## Elastic constant C44 across crystals of space group P-6m2: finding a match to the target

The question is which of 9 crystals of space group P-6m2 has an elastic constant C44 of 14 GPa, within 3 GPa. The elastic constant C44 is calculated for one candidate at a time with MACE-MPA-0+D3(BJ) in MACE. For each candidate, the mean nearest-neighbour distance is known from previous calculations and is shown below.

```
candidate,mean nearest-neighbour distance (Å)
Y4As2S3,2.73
Al2GaInSe6,2.58
Lu2GaInO6,2.06
Sc2ZnSnO6,2.02
In2SeS,2.60
Mg2PBr,2.60
K2Hg2SbP,2.96
Lu2ScGaO6,2.03
Y2GaInSe6,2.65
```

For crystals of space group P-6m2, earlier results show that the elastic constant C44 is mostly lower where the mean nearest-neighbour distance is larger, so the search follows that trend. Lu2ScGaO6 was calculated first and gives an elastic constant C44 of 98 GPa. That is too high, so the next candidate should have a mean nearest-neighbour distance that is larger: K2Hg2SbP, with 2.96 Å. It gives 14 GPa. This is the crystal we were looking for, so the search stops here.